# Determination of the biaxial strain in the (001) plane at which Ta3W2C5 (Immm) attains a target density

The question addressed was at which biaxial strain in the (001) plane the density of Ta3W2C5 (Immm) attains 14.60 g/cm³, within 0.02 g/cm³. It was answered by MACE-MPA-0 calculations performed with MACE. Calculations can be performed only at the following settings: -1, -0.5, 0, +0.5 and +1 %.

The starting point was −1 %, for which 14.94 g/cm³ was found. So far the result is too high. It is known that stretching a crystal usually lowers its density. Accordingly, 0 % is chosen as the next setting, and 14.78 g/cm³ is obtained. A straight line through the last two runs reaches the target at about +1.12 %. The nearest available setting, +1 %, was used next and gave 14.61 g/cm³. The tolerance is met, and the search is concluded with three runs in total.